# Screening crystals that contain nitrogen for a target band gap

Which of 10 crystals that contain nitrogen has a band gap of 3.640 eV, within 0.100 eV? Candidates are calculated one at a time with PBE in GPAW 26.7.0. Structure relaxation was done separately, with r2SCAN.

The mean atomic mass is available for all candidates beforehand:

```
candidate,structure,mean atomic mass (u)
In2PN,Pmn2_1,68.7
TaW2N3,Cm,98.4
InB2PN2,P3m1,32.6
ScAlInN3,P3m1,38.1
NbWCN,Pm,75.7
YSc2Al3N6,Amm2,28.7
CaCN2,R-3m,20.0
AlN,zinc blende,20.5
Ti2NbW3N6,P3m1,68.7
NbN,NiAs type,53.5
```

Among crystals that contain nitrogen, earlier results show that a higher mean atomic mass mostly goes with a smaller band gap. This guides the choice of candidates.

1. Run 1: In2PN, giving 0.000 eV.
2. Next, with a lower mean atomic mass: CaCN2 (20.0 u), giving 3.652 eV.

The crystal therefore meets the target 3.640 eV, which completes the search.